### Adjustment of biaxial strain in the (001) plane to reach the required mean nearest-neighbour distance of Cd2SeS (P-4m2)

The task is to determine the biaxial strain in the (001) plane that brings the mean nearest-neighbour distance of Cd2SeS (P-4m2) to 2.61 Å within 0.01 Å. All runs use Stillinger-Weber in LAMMPS. Calculations can be carried out for 0, +1.5, +3 and +4.5 % only, and at no other setting.

The first run, at 0 %, gives 2.56 Å. Status: too low. Because stretching a crystal usually moves its atoms apart, the search moves to +3 %, which yields 2.59 Å. From a straight line through the two latest results, the target falls at roughly +5.0 %. The closest available setting is +4.5 %. It yields 2.61 Å. This is within tolerance of the target, and the search ends.